Selection of crystals that contain chlorine by effective hole mass

The question was which of 12 crystals that contain chlorine had an effective hole mass of 0.43 mₑ, within 0.04 mₑ. The effective hole mass was calculated for one candidate at a time with PBEsol in VASP. The band gap of each candidate, known from earlier calculations, was as follows.

<table>
<tr><th>candidate</th><th>structure</th><th>band gap (eV)</th></tr>
<tr><td>RbYBr2Cl2</td><td>R3m</td><td>4.02</td></tr>
<tr><td>Cs2LiBiCl6</td><td>Fm-3m</td><td>3.54</td></tr>
<tr><td>KNaCl2</td><td>Cmcm</td><td>3.43</td></tr>
<tr><td>Cs2ScTlCl6</td><td>Fm-3m</td><td>3.28</td></tr>
<tr><td>TlCl</td><td>CsCl type</td><td>1.80</td></tr>
<tr><td>Zn3Sb2S2Cl8</td><td>C2/m</td><td>2.54</td></tr>
<tr><td>K6ICl5</td><td>Cmmm</td><td>4.50</td></tr>
<tr><td>LuBi2ClO4</td><td>P4/mmm</td><td>1.09</td></tr>
<tr><td>Cs2In2Br3Cl3</td><td>Fmm2</td><td>0.78</td></tr>
<tr><td>K3SbCl6</td><td>Fm-3m</td><td>3.26</td></tr>
<tr><td>Cu4BrCl3</td><td>P-43m</td><td>0.53</td></tr>
<tr><td>Cu4Br3Cl</td><td>P-43m</td><td>0.47</td></tr>
</table>

The search was guided by a trend seen earlier for crystals that contain chlorine: where the band gap was larger, the effective hole mass was mostly larger as well.

The calculation for Zn3Sb2S2Cl8, the starting candidate, gave 1.48 mₑ. The value lay above the target, so Cs2In2Br3Cl3, with a smaller band gap (0.78 eV), followed. It gave 0.50 mₑ. A straight line through the last two results put the target at a band gap of about 0.65 eV. Of the remaining candidates, Cu4BrCl3 came nearest, at 0.53 eV, and it gave 0.61 mₑ. Cu4BrCl3 went against the expected trend, moving away from the target, which showed that more than the band gap mattered. To bring the value down, Cu4Br3Cl was calculated next, its band gap being 0.47 eV and thus smaller. The result was 0.44 mₑ. The search ended here, since this was the crystal that had been sought.